The question here is which of 15 crystals that contain vanadium has a transverse speed of sound of 2.3 km/s, within 0.1 km/s. The transverse speed of sound is calculated with MACE-MPA-0 in MACE 0.3.16, for one candidate at a time.

Each candidate's mean atomic mass is known beforehand, as the following table shows.

```json
[
  {"candidate": "TiVC", "structure": "P3m1", "mean atomic mass (u)": 36.9},
  {"candidate": "HfTaVSi6", "structure": "P2", "mean atomic mass (u)": 64.3},
  {"candidate": "CaNbVO6", "structure": "P-1", "mean atomic mass (u)": 31.1},
  {"candidate": "Ta3Nb4VC8", "structure": "Cm", "mean atomic mass (u)": 66.3},
  {"candidate": "Ta2V2C3N", "structure": "Fmm2", "mean atomic mass (u)": 64.2},
  {"candidate": "Hf2VMoO8", "structure": "Cmm2", "mean atomic mass (u)": 52.7},
  {"candidate": "V2O3", "structure": "R-3c", "mean atomic mass (u)": 30.0},
  {"candidate": "Ta4VCr2N7", "structure": "C2/m", "mean atomic mass (u)": 69.8},
  {"candidate": "ZrTiVN3", "structure": "P3m1", "mean atomic mass (u)": 38.7},
  {"candidate": "Zr2V3N5", "structure": "R-3m", "mean atomic mass (u)": 40.5},
  {"candidate": "V7Pt", "structure": "Im-3m", "mean atomic mass (u)": 69.0},
  {"candidate": "VCo2Si6", "structure": "P-3m1", "mean atomic mass (u)": 37.5},
  {"candidate": "HfTaVC2", "structure": "R3m", "mean atomic mass (u)": 86.9},
  {"candidate": "VInCd2O6", "structure": "C2/m", "mean atomic mass (u)": 48.7},
  {"candidate": "Ta3Nb4VC2N6", "structure": "Cm", "mean atomic mass (u)": 67.1}
]
```

Earlier results for crystals that contain vanadium show that those with a higher mean atomic mass mostly have a lower transverse speed of sound. This guides the choice among the candidates.

1. We begin with VCo2Si6, for which the calculation gives 3.7 km/s.
2. The value is above the target, and the next candidate is therefore Ta4VCr2N7, whose mean atomic mass of 69.8 u is higher. Its result is 2.3 km/s.

With this value inside the tolerance, the crystal in question has been found.